The aim here is a formation energy of -0.556 eV/atom for VReS4 (single layer), to within 0.010 eV/atom, by adjusting the share of S replaced by Se. Each trial is a calculation with PET-OMat-S in UPET. It helps to keep in mind that the calculations cover just 0, 25, 50, 75 and 100 %, and nothing beyond these settings.

Starting at 75 %, the calculation returns -0.609 eV/atom. This falls short of the target. One result alone cannot tell us the direction to go, so we try 100 % next and get -0.557 eV/atom. This is close enough to the target of -0.556 eV/atom, so the search stops after two runs.